BAs (zinc blende): lattice parameter a as controlled by share of As replaced by N

Target: a lattice parameter a of 4.218 Å ± 0.050 Å for BAs (zinc blende). The setting varied is share of As replaced by N, and each run is a GFN1-xTB calculation in tblite. The available settings are limited to 0, 25, 50, 75 and 100 %.

The search begins at 0 %, which yields 4.710 Å.

The first run used a setting at one end of the available range, and its value was too high. Only settings on one side therefore remain, and the next is 25 %, which gives 4.483 Å.

Drawing a straight line through the last two results puts the target near 54 %. At 50 %, the nearest setting available, the value is 4.245 Å.

This meets the target within the tolerance, and the search finished after three runs.